Using VASP with LDA, we looked for the biaxial strain in the (0001) plane at which VOF (R-3) attains a volume per atom of 10.21 Å³, accepting results within 0.02 Å³. Runs are available at -1.6, -0.8, 0, +0.8 and +1.6 % and at no other settings.

Our first calculation was done at +1.6 %. It yields 10.46 Å³. The value so far is too high. Since stretching a crystal usually gives it more volume, the next run moved to +0.8 %, which gave 10.33 Å³.

From a straight line through the last pair of results, the target should be reached near +0.06 %. The nearest setting available to us is 0 %, and it yields 10.22 Å³. The result falls within the tolerance, so this setting is the one we keep.